### A crystal with a target effective electron mass among crystals of three elements

I searched 15 crystals of three elements for an effective electron mass of 1.63 mₑ, with a tolerance of 0.06 mₑ, calculating one candidate at a time with LDA in VASP 6.6.1. I took the crystal structures from an earlier relaxation with PBEsol and did not relax them again.

Here is the band gap for each candidate, taken from earlier calculations:

| candidate | structure | band gap (eV) |
|---|---|---|
| ScInN2 | P3m1 | 1.063 |
| Ba3Y2O6 | I4/mmm | 2.526 |
| MgZnSe2 | P3m1 | 1.477 |
| Ga5CuS8 | P-42m | 0.898 |
| Y2GeS4 | I-4m2 | 0.978 |
| ScInN2 | P4/mmm | 0.608 |
| ScInN2 | P2/m | 1.480 |
| Hf2CO6 | C2 | 3.901 |
| ScInN2 | Fd-3m | 1.609 |
| ZrGeO4 | P4/nbm | 3.519 |
| GaIn6P7 | R3m | 0.360 |
| Zn3TeO6 | R3 | 1.199 |
| Na2GeO3 | Cmc2_1 | 2.937 |
| SiGe3O8 | C2/m | 2.273 |
| Y4S5O | P2_12_12 | 2.118 |

For crystals of three elements, earlier results show that those with a larger band gap mostly have a larger effective electron mass, so I used that to guide the choice.

The first run, on Ga5CuS8, gives 0.18 mₑ. To bring the value up, ZrGeO4 is chosen for its larger band gap (3.519 eV). Result: 0.99 mₑ. The value is too low, so Hf2CO6 is tried next for its larger band gap of 3.901 eV. It gives 1.59 mₑ. That does it: Hf2CO6 gives 1.59 mₑ, close enough to 1.63 mₑ. It took three runs.